### Finding the pressure at which K4Cd2CS2 (P4/mmm) reaches a chosen lattice parameter a

Using the unnamed code with PBE, several runs were made to find the pressure at which K4Cd2CS2 (P4/mmm) has a lattice parameter a of 4.9183 Å, allowing a difference of 0.0070 Å. Only a fixed set of settings is available for the runs, namely 0, 0.5, 1, 1.5 and 2 GPa.

The search starts at 0 GPa, where the result is 4.9955 Å. The current result is too high. From physics it is known that pressure usually shortens the lattice parameters. Following this, the next run used 1 GPa and gave 4.9229 Å. Since this lies within the tolerance, no further runs are needed.